We want to know the biaxial strain in the (110) plane at which GaAl3N4 (P-4m2) has a mean nearest-neighbour distance of 1.891 Å, to within 0.001 Å. The runs below were done with r2SCAN in VASP. Keep in mind that runs exist for -3.6, -2.4, -1.2 and 0 % only.

We start at 0 %, which gives 1.898 Å. Given that the value is too high and that stretching a crystal usually moves its atoms apart, the appropriate next setting is -2.4 %. It yields 1.883 Å. A linear estimate from the last two runs puts the target near -1.1 %. We use the closest available setting, -1.2 %, and get 1.891 Å. That is close enough to the target of 1.891 Å, and the search ends after three runs.